The question is at which biaxial strain in the (10-10) plane the volume per atom of SiGe (R-3m) reaches 21.9 Å³, within 0.1 Å³. We answer it with Tersoff calculations in LAMMPS 22 Jul 2025. The settings we can actually compute are 0, +1, +2 and +3 %, and no others.

Run one, at 0 %: 21.3 Å³. So far the result is too low. The physics helps here: stretching a crystal usually gives it more volume. Following that, we run +2 % and obtain 21.9 Å³. This is close enough to 21.9 Å³, within the tolerance. The search ends after two runs.